Among 11 crystals that contain aluminium, a crystal is sought with an estimated Vickers hardness of 6.12 GPa, within a tolerance of 0.20 GPa. The estimated Vickers hardness of each candidate is calculated in turn with MACE-MPA-0, using MACE. For each candidate, the volume per atom has been determined in earlier calculations. These values are collected below.

```
candidate,structure,volume per atom (Å³)
Al2InSb3,P3m1,31.8
AlGaBSb3,C222_1,25.6
Al2PN,P3m1,15.2
Al3P2N,Pm,16.6
AlGaSbP,Pm,24.8
Al3Ga2InP6,Pm,21.7
Al3SbAs2,I-4m2,25.3
AlN,wurtzite,10.7
GaAl3As4,P3m1,23.6
Al3AsP2,I-4m2,21.5
AlIn3N4,P-43m,14.5
```

For crystals that contain aluminium, earlier results suggest that a larger volume per atom usually accompanies a lower estimated Vickers hardness, and the candidates are chosen with this in mind.

For AlGaSbP, the first candidate, the calculation yields 4.93 GPa. The result lies below the target. A candidate with a smaller volume per atom is therefore selected, namely GaAl3As4, at 23.6 Å³, and its calculation yields 5.08 GPa. This result is too low, so a crystal with a smaller volume per atom is taken next: Al3Ga2InP6, with a volume per atom of 21.7 Å³. It gives 6.21 GPa. The result matches the target of 6.12 GPa, so this crystal is the one sought.